Screening sheets that contain tin by electron affinity

The search covers 8 sheets that contain tin, looking for an electron affinity of 5.300 eV give or take 0.050 eV. Each candidate is calculated in turn, with HSE06 in VASP 6.6.1. Relaxation of the structures was done first, with PBEsol. Values of band gap for the candidates come from earlier calculations and are given below.

| candidate | band gap (eV) |
|---|---|
| Ge3Sn3Se8S4 | 1.000 |
| Hf2PtSnS8 | 1.782 |
| CdSnAs2S6 | 1.965 |
| ZrTiSnSe6 | 0.821 |
| CdSnSb2S6 | 1.622 |
| CdSnP2S6 | 2.586 |
| Ge2Sn2Se5O3 | 0.402 |
| Sn4TeSe4S3 | 1.363 |

Earlier results suggest a rule for sheets that contain tin. Those with a larger band gap mostly show a smaller electron affinity, and the next candidate is picked accordingly.

1. For CdSnAs2S6, the first candidate, the electron affinity is 4.190 eV.
2. Below the target, so the search moves to a smaller band gap. ZrTiSnSe6, with 0.821 eV, gives 5.223 eV.
3. Since the value is too low, Ge2Sn2Se5O3 is chosen for its smaller band gap of 0.402 eV. Its result is 5.326 eV.

This crystal is the one sought. The search is complete after three runs.